Searching crystals that contain mercury for a given mean nearest-neighbour distance

Among 10 crystals that contain mercury, I searched for a mean nearest-neighbour distance of 2.354 Å within 0.060 Å, running rVV10 in the unnamed code for one candidate at a time. Mean atomic mass is available for all candidates beforehand:

```
candidate         mean atomic mass (u)
Hg2SeS (Amm2)                      128
HgH3CSO3 (C2/c)                     33
HgGeS (P3m1)                       102
NaHgB2C2 (P-3m1)                    45
HgI2 (P4_2/nmc)                    151
HgPbSe2 (P3m1)                     141
CdHgO2 (Pmmn)                       86
InHgB2C2 (P-3m1)                    60
HgO (P3_221)                       108
HgH6C2 (P2_1/c)                     26
```

In crystals that contain mercury, the mean atomic mass and mean nearest-neighbour distance have mostly moved together in earlier results: a higher mean atomic mass, a larger mean nearest-neighbour distance. That is used to pick the next candidate. First candidate: InHgB2C2, with a mean nearest-neighbour distance of 2.032 Å. The result is too low. CdHgO2, whose mean atomic mass is 86 u and so higher, gives 2.388 Å. That is close enough to 2.354 Å to be within the tolerance, so this crystal is the one sought.